## ZrHf3O8 (P-42m): determination of the share of Hf replaced by Ti required for a specified density

The aim is to establish, by PBEsol calculations in GPAW 26.7.0, the share of Hf replaced by Ti at which the density of ZrHf3O8 (P-42m) equals 6.7 g/cm³ to within 0.2 g/cm³. The settings that can be calculated are 0, 33.3, 66.7 and 100 %. Values in between cannot be run.

At 100 % the result is 5.0 g/cm³.

The first result, taken at the end of the range, falls short of the target. That leaves settings on one side only, and 66.7 % is tried next, giving 6.6 g/cm³.

The result is within tolerance of the target of 6.7 g/cm³, and the search closes here.